At which biaxial strain in the (001) plane does the volume per atom of Si11Ge (P-4m2) come to 21.691 Å³, within 0.050 Å³? Calculations with revPBE in GPAW 26.7.0 give the answer. Keep in mind that runs exist for 0, +1.2, +2.4 and +3.6 % only.

The first run, at 0 %, gives 21.041 Å³. At this point the result is too low. It is known that stretching a crystal usually gives it more volume. The search therefore continues with +2.4 %, and the value becomes 21.684 Å³. The run at +2.4 % gives 21.684 Å³ and meets the target of 21.691 Å³. In total we needed two runs.